Transverse strain of LiInO2 (I4_1/amd) as a function of strain along [001] under uniaxial stress

The question here is at which strain along [001] under uniaxial stress the transverse strain of LiInO2 (I4_1/amd) comes within 0.040 % of −0.416 %. I answered it with PET-OMAD-S calculations in UPET. My runs can be set up at -2, -1, +1 and +2 % and nowhere else.

My first run was at −1 %, and the result is 0.218 %. The current value is too high. From physics, a crystal that is stretched in one direction usually shrinks across it. The next setting is therefore +2 %, and there the value is −0.438 %. I accepted this value, since it lies within the tolerance, and made no further runs.